Which of 8 point defects in crystals that contain selenium has a maximum gap near the Fermi level of 0.752 eV, within 0.040 eV? Candidates were calculated one after another with PBEsol in VASP.

The distance to the site's neighbours of each candidate, known from earlier calculations, is listed in the following table.

```
candidate,crystal structure,defect,mean distance to neighbours (Å)
Cd6Se5S,Cm,20% Cl,2.74
ZnHgSeS,P3m1,"Bi-doped, cell of 36 atoms",2.79
AlCuSe2,I-42d,"Cl-doped, cell of 32 atoms",3.01
ZnCdSeS,P3m1,"Cl-doped, cell of 36 atoms",2.72
BeSe,zinc blende,"As-doped, cell of 54 atoms",2.21
BiSbSe3,–,"Zn-doped, sheet, cell of 35 atoms",3.16
Zn2SeS,P-4m2,"P-doped, −0.8% biaxial strain in the (001) plane, cell of 32 atoms",2.29
Zn3CdSeS3,R3m,16.7% Au,2.46
```

Among point defects in crystals that contain selenium, a larger distance to the site's neighbours has mostly gone with a smaller maximum gap near the Fermi level in earlier results. The search was guided by this relation. Starting with Bi-doped ZnHgSeS, we obtain a maximum gap near the Fermi level of 0.299 eV. Next, Zn3CdSeS3 with 16.7% Au was chosen for its smaller distance to the site's neighbours of 2.46 Å, since the previous value was too low. It yields 0.756 eV. This crystal is therefore the one sought, and the search ended after two runs.